The target is a transverse strain of −0.191 % ± 0.040 % for Si9Ge (R3m). The required strain along [1-100] under uniaxial stress is found from PBE runs in VASP. Calculations are available only at -2, -1, +1 and +2 %.

At −2 %, the result is 0.416 %. With the value too high, the next step follows from physics: a crystal that is stretched in one direction usually shrinks across it. Hence +1 %, giving −0.195 %. This is within tolerance of the target, and no further runs are needed.